Search among 15 crystals of space group P3m1 for a refractive index of 3.2, within 0.1. Each candidate is calculated separately with PBE+D3(BJ), using VASP. The table gives the band gap of the candidates, taken from earlier calculations.

```
candidate  band gap (eV)
Pb2I3Br             2.21
ScAlO3              3.58
Sn2I3Br             1.69
AlGaSeS             1.24
Be2PI               1.53
YScO3               3.65
YAlO3               2.84
ZrHf3P4I4           1.45
Be2AsI              1.24
Sr2I3Br             3.79
Al4SeS3             1.29
Zr3HfP4I4           1.43
Hf3SeS5             0.44
ZrPCl               1.74
ScGaS3              1.30
```

The choice is guided by earlier results for crystals of space group P3m1: in these, a larger band gap mostly comes with a lower refractive index.

For AlGaSeS, the first candidate, the calculated refractive index is 2.6. Since the value is below the target, we move to a smaller band gap and take Hf3SeS5, whose band gap is 0.44 eV. The result is 3.1. With 3.1, Hf3SeS5 fulfils the condition after two runs.